The workflow calculates the work function of 15 films that contain arsenic, one at a time. It stops when a result lies within 0.06 eV of 4.41 eV. The calculations use PBEsol in GPAW 26.7.0. Earlier calculations give the mean nearest-neighbour distance for every candidate. They are listed below.

\begin{tabular}{lrrr}
\hline
candidate & crystal structure & film & mean nearest-neighbour distance (Å) \\
\hline
B3AsP2(11-20) & P3m1 & 4.9 Å & 1.9404 \\
Co2AsI(11-20) & P-6m2 & 10.8 Å & 2.3860 \\
GaMoAs(100) & I4mm & 4.9 Å & 2.5197 \\
TaAsP(100) & C2/m & 8.0 Å & 2.5025 \\
RuAs2(100) & Pnnm & 10.9 Å & 2.3943 \\
Ga2SbAs(11-20) & R3m & 6.2 Å & 2.5075 \\
SrNi2SbAs(101) & – & 8 Å, Sb at the surface & 2.4719 \\
CuAsS(010) & Pnma & 7.5 Å & 2.2369 \\
AlB2AsP2(010) & Imm2 & 5.2 Å & 2.0708 \\
Ba2AuPtAs2(11-20) & P-6m2 & 8.8 Å & 2.7176 \\
SrNi2As2(101) & – & 8 Å, As at the surface & 2.4322 \\
NbAsP(100) & C2/m & 11.9 Å & 2.4466 \\
ZrAs2(001) & Pnma & 13.5 Å & 2.6545 \\
PtAs2(001) & C2/m & 22.1 Å & 2.5128 \\
MnAs(001) & Pnma & 6.0 Å & 2.3750 \\
\hline
\end{tabular}

The choice of candidates is guided by earlier results for films that contain arsenic. In these, the work function is mostly smaller when the mean nearest-neighbour distance is larger.

CuAsS(010) is calculated first. It gives 5.06 eV. The result lies above the target. The search moves to a larger mean nearest-neighbour distance. The next candidate is SrNi2SbAs(101), with 2.4719 Å. It yields 4.45 eV. The sought crystal has been found. No further candidates are checked.